# Selecting a crystal from films that contain oxygen by its band gap

This section asks which of 15 films that contain oxygen reaches a band gap of 3.0 eV, to within 0.2 eV. Candidates are calculated one by one with r2SCAN in VASP. The table below lists the mean nearest-neighbour distance for each candidate. The values come from earlier calculations.

| candidate | crystal structure | film | mean nearest-neighbour distance (Å) |
|---|---|---|---|
| ScTaO4(001) | P2_1 | 10.3 Å | 1.992 |
| TiO2(10-11) | P6_222 | 7.8 Å | 1.812 |
| Rb2CO3(10-11) | P6_3/mcm | 4.1 Å | 1.804 |
| BaTeO3(001) | P2_1/m | 13.5 Å | 2.047 |
| SnSiO4(100) | P-42_1m | 4.5 Å | 1.684 |
| SiGeO4(001) | P2_1 | 21.1 Å | 1.646 |
| GaSiO3(11-20) | P-31m | 9.4 Å | 1.759 |
| Ba2MoO4(001) | I4/mmm | 20.2 Å | 2.236 |
| SiO2(0001) | P3_221 | 10.9 Å | 1.589 |
| ZnO(110) | zinc blende | 8.1 Å | 1.921 |
| LiFeO2(001) | I4_1/amd | 8.1 Å | 2.008 |
| LiScO2(001) | P4_12_12 | 4.9 Å | 1.900 |
| Mg4ZnO5(100) | C2/m | 12.9 Å | 1.994 |
| CaSO4(001) | Cmcm | 10.5 Å | 1.616 |
| ScGaO3(001) | Pnma | 7.5 Å | 1.965 |

Within films that contain oxygen, earlier results show a trend. Those whose mean nearest-neighbour distance is larger mostly have a band gap that is smaller. This trend guides which candidate is taken next. The first candidate is ScTaO4(001). Its band gap comes out as 3.7 eV. Since the result lies above the target, a crystal with a larger mean nearest-neighbour distance is taken next: BaTeO3(001), at 2.047 Å, which gives 3.0 eV. With this result, the target of 3.0 eV is met within the tolerance. The crystal sought has thus been found.